At what biaxial strain in the (001) plane does the density of Cu4HN (P-43m) reach 7.067 g/cm³, within 0.004 g/cm³? Calculations with PBEsol in VASP were used to find out. Calculations are available only at the following settings: -2.4, -1.2, 0, +1.2 and +2.4 %.

The first run, at 0 %, gives 7.025 g/cm³. The value so far is too low. Since stretching a crystal usually lowers its density, the next setting to try is -1.2 %, which gives 7.043 g/cm³. A straight line through the last two runs reaches the target at about -2.8 %. The nearest available setting is -2.4 %, which gives 7.067 g/cm³. That meets the target within the tolerance, which ends the search after three runs.